At what biaxial strain in the (001) plane does the strain normal to the plane of HfTi3O8 (Cmmm) reach 0.3 %, within 0.1 %? We answer this with LDA calculations in SIESTA 5.4.2. We can carry out calculations at -1, -0.5, +0.5 and +1 %, and at no other settings.

The run at +0.5 % comes out at -0.3 %. So far the result is too low, and a crystal that is stretched in a plane usually gets thinner across it. That points to -0.5 %, which gives 0.3 %. That falls within the tolerance, which ends the search after two runs.